The aim is a strain normal to the plane of -1.448 % for GaN (zinc blende), within 0.300 %. The biaxial strain in the (001) plane required is searched for with PBEsol in VASP. Calculations are available for -2.4, -1.2, +1.2 and +2.4 % only.

Starting at -2.4 %, a value of 2.511 % is obtained. The result is too high, and a crystal that is stretched in a plane usually gets thinner across it. The next setting is therefore +1.2 %, for which -1.322 % is obtained. With this, the tolerance is satisfied. In total, two runs were made.